Cs2TiCl6 (Fm-3m): vary pressure until the minimum direct gap is 4.8 eV (tolerance 0.1 eV). Calculated with G0W0@PBEsol using VASP 6.6.1. Crystal structures were relaxed with PBEsol before these calculations. Runs are available only at 0, 1.5, 3 and 6 GPa.

First run at 0 GPa gives 5.0 eV. Result of the first run is above the target. That run already sat at the limit of the range, so the search can only move one way. 1.5 GPa gives 4.8 eV. That meets the tolerance. No further runs needed.